Task: find the biaxial strain in the (0001) plane at which the longitudinal speed of sound of Li2ZrN2 (P-3m1) reaches 8.34 km/s, within 0.01 km/s. Calculations with PBEsol in Quantum ESPRESSO 7.5 answer this. Runs are possible only at -1.6, -0.8, 0, +0.8 and +1.6 %.

The first run, at 0 %, gives 8.22 km/s. The value falls short of the target. To find the direction, a second run is made at -1.6 %. Result: 8.33 km/s. This lies within the tolerance. Done in two runs.